For SnS2 (CdI2 type), the pressure is sought at which the volume per atom equals 22.226 Å³ within a tolerance of 0.050 Å³. The volume per atom is calculated with PET-MAD-S 1.6+D3(BJ) using UPET 0.3.1. Calculations are available only at 0, 0.5, 1 and 1.5 GPa.

A first calculation at 0 GPa yields 22.890 Å³. The value obtained so far is too high. Since pressure lowers the volume per atom, the next setting is 1 GPa, which gives 22.242 Å³. This satisfies the tolerance. The search therefore ends, having required two runs in total.